## Search for a target maximum zone-centre phonon frequency without LO shift among crystals that contain gallium

Target: a maximum zone-centre phonon frequency without LO shift of 189.2 cm⁻¹ (tolerance 20.0 cm⁻¹) among 12 crystals that contain gallium. I run PBEsol in VASP on one candidate after another.

From earlier calculations I already have the bulk modulus of each candidate:

| candidate | bulk modulus (GPa) |
|---|---|
| GaInB2N4 (I-4) | 246.44 |
| Na2GaIn (F-43m) | 27.64 |
| Sc2GaCo (P4/mmm) | 101.32 |
| GaP (Pa-3) | 81.44 |
| Sc2GaInN4 (R-3m) | 206.25 |
| AlGa3SbAs3 (P3m1) | 62.83 |
| AlGa2Sb2P (I-4m2) | 60.07 |
| Ga3InSb4 (P3m1) | 48.12 |
| AlGa5As4P2 (Pmm2) | 74.98 |
| Ga3InP4 (I-42m) | 79.37 |
| AlGa2InSb4 (R3m) | 49.24 |
| TaGaCu2 (Heusler) | 175.80 |

For crystals that contain gallium, earlier results suggest that the maximum zone-centre phonon frequency without LO shift is mostly higher where the bulk modulus is higher. I pick candidates on that basis. First candidate: Ga3InSb4. Its maximum zone-centre phonon frequency without LO shift comes out as 212.2 cm⁻¹. Above target, so I go to Na2GaIn, with a lower bulk modulus of 27.64 GPa, and get 185.3 cm⁻¹. It matches 189.2 cm⁻¹ within the tolerance, so this is the crystal I wanted.